**Searching crystals that contain sulfur for a given minimum direct gap**

Among 15 crystals that contain sulfur, one with a minimum direct gap of 2.344 eV is sought, within 0.080 eV. The minimum direct gap comes from PBE runs in VASP 6.6.1, one candidate after the other. Each candidate's mean atomic mass, known beforehand, is given below.

| candidate | mean atomic mass (u) |
|---|---|
| Hf2SeSCl4 (P4/mmm) | 76 |
| CdPbS2 (R-3m) | 96 |
| Cd4TeSe2S (Cm) | 96 |
| SnPb2S4 (Ama2) | 94 |
| Mg8SeS7 (P3m1) | 31 |
| BeAl2P2S (P-6m2) | 26 |
| AuBS2 (I-42d) | 68 |
| CsFeS2 (Immm) | 63 |
| Na2ZnS2 (Ibam) | 35 |
| SnPb2SeS2 (P3m1) | 113 |
| ZnCd3SeS3 (R3m) | 72 |
| Rb4SnS4 (P-43m) | 65 |
| La4TeS3O4 (Cm) | 70 |
| TiSO5 (Pnma) | 23 |
| Ge2Sb2Te3S2 (Cm) | 93 |

In earlier results for crystals that contain sulfur, mean atomic mass and minimum direct gap mostly move in opposite directions. A candidate with a higher mean atomic mass is therefore expected to have a smaller minimum direct gap. The search starts with SnPb2SeS2, which gives 0.145 eV. The last result is too low. A lower mean atomic mass points to Mg8SeS7 (31 u), which gives 2.615 eV. A linear estimate from the last two results gives a mean atomic mass of about 40 u. The closest remaining candidate is Na2ZnS2, with 35 u. It gives 2.367 eV. A match. Search finished after three runs.